This section describes a search for the pressure that brings the bulk modulus of ZrB2 (P6/mmm) to 260.77 GPa, within a tolerance of 2.00 GPa. All runs used PBEsol in VASP. Runs could be performed only at 0, 2.5, 5, 7.5 and 10 GPa.

The first run, at 0 GPa, gives 250.66 GPa.

Because the first run was made at an extreme setting and its value came out too low, the search can move in one direction only. With 5 GPa, the result is 270.10 GPa.

The linear estimate based on the last two runs is about 2.6 GPa. At 2.5 GPa, the nearest setting available, the result is 260.41 GPa.

This value is close enough to the target of 260.77 GPa, and no further runs are needed.